This section determines the biaxial strain in the (001) plane for which KCu4S3 (P4/mmm) has a strain normal to the plane of -1.665 %, with a tolerance of 0.200 %. The calculations were done with MACE 0.3.16 at the MACE-MPA-0 level. Calculations are available only at the following settings: -2, -1, +1 and +2 %.

The first run, at +1 %, gives -0.928 %. So far the value is too high. It is known that a crystal that is stretched in a plane usually gets thinner across it. The next setting is therefore +2 %, which gives -1.771 %. The deviation from the target is within the tolerance, which ends the search.